Finding the pressure that gives PdTe2 (CdI2 type) a target mean nearest-neighbour distance

A mean nearest-neighbour distance of 2.7037 Å, within 0.0020 Å, is targeted for PdTe2 (CdI2 type) by varying the pressure. All runs were made in VASP with r2SCAN. Apart from 0, 2, 4, 6 and 8 GPa, no settings are accessible to the runs.

The initial run was done at 0 GPa and yields 2.7197 Å. The value so far is too high. Since pressure usually brings the atoms closer together, the next run uses 4 GPa, which gives 2.6966 Å. The linear estimate based on the last two points is about 2.8 GPa. Since 2 GPa is the nearest setting that can be used, it was run next and yields 2.7080 Å. Between the adjacent settings 2 GPa and 4 GPa, the result passes through the target of 2.7037 Å, but both values miss it by more than the tolerance. The best available setting is therefore 2 GPa, with 2.7080 Å. A linear estimate puts the crossing at about 2.8 GPa.